The goal is to find which of 12 crystals that contain selenium has a density of 5.1 g/cm³, within 0.1 g/cm³. The density is calculated with LDA in SIESTA, one candidate at a time. Each candidate has a known mean atomic mass. These values are given below.

| candidate | structure | mean atomic mass (u) |
|---|---|---|
| ReMoSe2S2 | P3m1 | 84.04 |
| NaLiSe | half-Heusler | 36.30 |
| SnSe | P4/nmm | 98.84 |
| Fe2SeO | R-3m | 51.66 |
| Pt2TeSe3 | P2/m | 125.78 |
| Ti2Se3S | P3m1 | 60.78 |
| GeSe | P6_3mc | 75.80 |
| Bi5SbTe7Se2 | P3m1 | 147.85 |
| NaIn2CuTe2Se2 | C2 | 91.16 |
| Zn2Hg3Pb3Se8 | Cmm2 | 124.12 |
| MgZn3Se2S2 | Cm | 55.31 |
| TaNbW2Se4S4 | P-6m2 | 90.47 |

Earlier results for crystals that contain selenium show a trend. Those with a higher mean atomic mass mostly have a higher density. We use this to guide the choice.

For the first run, I chose MgZn3Se2S2. Its calculated density is 4.3 g/cm³. The result falls short of the target. The next crystal needs a higher mean atomic mass. GeSe fits this with 75.80 u. Its result is 5.5 g/cm³. A linear estimate from the last two results gives a mean atomic mass of about 68.97 u. The closest remaining candidate is Ti2Se3S, at 60.78 u. Its result is 5.1 g/cm³. The target of 5.1 g/cm³ is met within the tolerance. The search over crystals took three runs.